The minimum direct gap of Mg6ZnCdSe8 (Cmmm) depends on the biaxial strain in the (100) plane. Target: 0.381 eV, tolerance 0.010 eV. Each run is an LDA calculation in SIESTA 5.4.2. We can run at -1, -0.5, 0, +0.5 and +1 % and at no other setting.

Start at +1 %. Result: 0.232 eV. Too low on the first run, which used an end setting. The remaining settings all lie on one side. Next: 0 %. Result: 0.330 eV. A linear estimate puts the target near -0.52 %. The run at -0.5 %, the nearest available, gives 0.382 eV. The result is close enough to 0.381 eV. The search ends here, after three runs.